Target: a volume per atom of 13.306 Å³ (within 0.030 Å³) for TiTaVSi6 (P2). The biaxial strain in the (001) plane is varied and each setting is calculated with PBEsol in Quantum ESPRESSO. The entries for this crystal cover -3, -2, -1 and 0 % and no other settings.

At -3 %, the starting point, the result is 12.904 Å³. So far the value is too low. It is known that stretching a crystal usually gives it more volume. Accordingly -1 % is tried next and yields 13.315 Å³. The result meets the target of 13.306 Å³ within the tolerance. The search is complete.